Selecting from crystals of space group Cmc2_1 by their band gaps

The search concerns 9 crystals of space group Cmc2_1, and the goal is a band gap of 5.276 eV, within 0.080 eV. With r2SCAN in Quantum ESPRESSO, the candidates are calculated one at a time. The structures used here are those obtained from a preceding relaxation with PBEsol. Each candidate's mean atomic mass is known beforehand and appears in the table below.

```
candidate	mean atomic mass (u)
La2Ti2O7	44.1
NiO	37.3
Al2BN3	17.8
AlB2N3	15.1
La2Hf2O7	67.9
Si2N2O	20.0
NaSi2N3	20.2
Li2AgI3	83.7
Cs2LiVO4	48.5
```

In the search that follows, one guide is the trend seen earlier for crystals of space group Cmc2_1: where the mean atomic mass is higher, the band gap is mostly smaller.

For NiO, the first candidate, the calculation gives 0.000 eV.

Being too low, the value points to a lower mean atomic mass. Accordingly, AlB2N3 (15.1 u) is calculated next, giving 5.514 eV.

A straight line through the last two results puts the target at a mean atomic mass of about 16.1 u. Of the crystals left, Al2BN3 comes nearest, at 17.8 u, and gives 5.233 eV.

This crystal is the one sought, and the search ends after three runs.